Band gap as a criterion for choosing among crystals of three elements

This entry searches 16 crystals of three elements for a band gap of 1.491 eV, allowing a deviation of 0.100 eV. Each candidate is calculated separately with RPBE in ABINIT. All structures used here were first relaxed with PBEsol. The candidates, together with their known mean atomic mass, are as follows:

```
candidate         structure  mean atomic mass (u)
BaTiO3                 P4mm                 46.64
Li2HfTa                Pmm2                 93.33
ZrPtSi4                Amm2                 66.44
TiGe3O8                C2/m                 32.81
TiGeO3     cubic perovskite                 33.70
HfSn3O8                Pmmm                 55.22
ZrW3Si8                  Cm                 72.29
TiNbO4                I-4m2                 34.13
AgTcO4               I4_1/a                 44.81
SnSiO4                   P2                 35.13
SrTaO3     cubic perovskite                 63.31
Al2SbAs               P-4m2                 62.66
Sc2ZnS4              spinel                 40.50
CsRbH2                 R-3m                 55.10
Sc3InN4               P-6m2                 38.21
KNbO3                   R3m                 36.00
```

For crystals of three elements, previous results indicate that the band gap is mostly smaller where the mean atomic mass is higher. The choice of the next candidate is based on this trend. The first candidate is TiGeO3, for which the band gap comes out as 2.188 eV. The value lies above the target. The search therefore turns to AgTcO4, whose mean atomic mass of 44.81 u is higher, and obtains 1.465 eV. Its value lies within the tolerance, and this crystal is accordingly the one that was sought. The search required two runs.